**Which of the crystals that contain indium meets a set formation energy**

The goal is a formation energy of -0.26 eV/atom, within 0.04 eV/atom, among 10 crystals that contain indium. Each candidate is calculated in turn, using PBEsol in the unnamed plane-wave code.

Earlier calculations give the mean nearest-neighbour distance of each candidate, listed below.

```
candidate,mean nearest-neighbour distance (Å)
Sc2AlIn2N5 (R3m),2.2070
AlIn2P3 (Imm2),2.4239
Sr2NbInO6 (Fm-3m),2.1632
In2HgTe4 (Ama2),2.7927
In2Ni (CdI2 type),2.6242
In5Sb3P2 (R3m),2.6562
AlGaIn4As4P2 (P1),2.4573
Ga3InBSb5 (R3m),2.5536
Sc2AlIn2N5 (Cm),2.1714
In2Co3S2 (R-3m),2.2793
```

Among crystals that contain indium, a larger mean nearest-neighbour distance has mostly gone with a higher formation energy in earlier results, and the search uses this as a guide. Starting from Sr2NbInO6, the calculated formation energy is -2.65 eV/atom. With the result too low, we turn to In2HgTe4, which has a larger mean nearest-neighbour distance (2.7927 Å). Result: -0.24 eV/atom. Here the search ends, since this is the crystal that was looked for.